# Pressure needed for a given volume per atom in SnPbO3 (cubic perovskite)

This entry records a search for the pressure at which SnPbO3 (cubic perovskite) attains a volume per atom of 12.807 Å³ to within 0.030 Å³, using LDA in Quantum ESPRESSO 7.5. Calculations for this entry are available only at 0, 2.5, 5 and 7.5 GPa.

At 0 GPa, the starting point, the calculation yields 13.168 Å³. So far the result is too high. It is known that pressure lowers the volume per atom, so 5 GPa is the natural next step, and it gives 12.822 Å³. With this the result falls inside the tolerance, so no further runs are needed.